Task: find the thickness of a film with (001) faces at which MgO (rock salt) has a minimum direct gap of 5.911 eV, within 0.008 eV. The runs use PBE0@PBE in GPAW. The crystal structures were relaxed beforehand with a different method, r2SCAN. We can run the calculation at 6.3, 8.4, 10.5 and 12.6 Å only.

First run: 6.3 Å. Result: 5.768 eV. Run one used an end setting and came out too low. That leaves settings on one side only. Next is 10.5 Å, which gives 5.906 eV. The value lies within the tolerance, so we stop.